GaInN2 (P3m1): lattice parameter a against pressure

The goal is a lattice parameter a of 3.36 Å for GaInN2 (P3m1), within 0.01 Å. The setting varied is the pressure. Calculations use PET-OMAD-S in UPET. The available settings are limited to 0, 3, 6 and 9 GPa.

The starting setting is 6 GPa. The calculated value there is 3.31 Å. The current value is too low. It is known that pressure usually shortens the lattice parameters. The search therefore moves to 3 GPa, which gives 3.33 Å. A straight line through the last two runs reaches the target at about −1.5 GPa. The nearest available setting is 0 GPa. The run at 0 GPa gives 3.36 Å. This meets the tolerance. The workflow ends the search.